The goal is an effective hole mass of 0.180 mₑ for Al5In2Sb6As (Cm), within 0.030 mₑ. The setting varied is the share of Sb replaced by P. Calculations use LDA in CP2K. Structure relaxation was done in a separate step with PBEsol. The available settings are limited to 0, 33.3, 50, 83.3 and 100 %.

The first run is at 83.3 %. It gives 0.363 mₑ. The first value exceeds the target. To find the direction, a second run is made at 50 %. Its result is 0.293 mₑ. The value approached the target but did not reach it. The setting is moved further, to 33.3 %. There the value is 0.266 mₑ. More change in the same direction is needed. The next run uses 0 %. It yields 0.130 mₑ. The results for the neighbouring settings 0 % and 33.3 % enclose the target of 0.180 mₑ. Both lie outside the tolerance. The workflow reports 0 % as the closest, with 0.130 mₑ. A straight line through the two results crosses the target at about 12 %.